For GaCo (CsCl type), we searched for the biaxial strain in the (001) plane yielding a volume per atom of 11.246 Å³ within 0.008 Å³, with each run calculated at the PET-MAD-S 1.6 level in UPET 0.3.1. Runs can be carried out only at -4.5, -3, -1.5 and 0 %, with no intermediate settings.

We began at 0 %, which yields 11.434 Å³. So far the value is too high. It is known that stretching a crystal usually gives it more volume, and the search therefore continues with −3 %, for which we obtain 11.269 Å³.

This moves toward the target without reaching it, and the next run, further on at −4.5 %, yields 11.228 Å³. Although the target of 11.246 Å³ falls between the results for −4.5 % and −3 %, which are neighbours among the available settings, neither lies within the tolerance. We therefore report −4.5 % as the closest setting, with 11.228 Å³. A straight line through the two results crosses the target at about −3.8 %.